**Searching crystals of space group P1 for a chosen band gap**

Candidate by candidate, PBEsol calculations in VASP test 12 crystals of space group P1 for a band gap within 0.1 eV of 1.3 eV.

We already know the mean atomic mass for all candidates. Here are the values.

```
candidate,mean atomic mass (u)
ZrHf2Ge3N8,55.6
Pd5Pt3Se8,109.3
Na6AsPSe4S4,43.0
Y2ScAl5N8,29.4
Si3GeN4O2,24.5
Al10GaInP6N6,30.2
Zn6Te2Se3S,76.4
AlIn7O12,51.1
Y2AlGa3N6,41.5
Al5Ga3In4As6P6,59.9
Ge2Sn2TeSeS2,81.7
YSc2GaN4,38.1
```

Earlier results for crystals of space group P1 show that those with a higher mean atomic mass mostly have a smaller band gap. This trend guides the choice of candidates. We begin with AlIn7O12, which gives 1.1 eV. Too low. We turn to Na6AsPSe4S4, whose mean atomic mass is lower at 43.0 u, and obtain 1.0 eV. The result for Na6AsPSe4S4 moves away from the target, against the rule of thumb, so the mean atomic mass is not all that counts. The search continues. Since the value lies below the target, we choose YSc2GaN4 for its lower mean atomic mass, 38.1 u. Its result is 0.6 eV. The value for YSc2GaN4 moves the wrong way. Other factors besides the mean atomic mass are at work, so we keep searching. To raise the value, we try Y2ScAl5N8, with a mean atomic mass of 29.4 u, which is lower. It returns 1.3 eV. With that, the search finds its crystal and ends.